# Locating the biaxial strain in the (110) plane at which CaC2 (I4/mmm) reached the desired effective hole mass

In this section, the biaxial strain in the (110) plane was sought at which the effective hole mass of CaC2 (I4/mmm) reached 2.21 mₑ to within 0.04 mₑ. The runs were made with WC in GPAW 26.7.0. The atomic positions and cells had been relaxed with PBEsol before the present calculations were made. Only the settings -3.6, -2.4, -1.2 and 0 % were open to calculation.

At 0 %, the first calculation yielded 2.59 mₑ. The first run used the extreme setting at one end of the available range, and its value was already too high. Only settings on one side of it could therefore bring the value down, and the next run used −1.2 %, which gave 2.23 mₑ. This result met the target of 2.21 mₑ within the tolerance, which ended the search after two runs.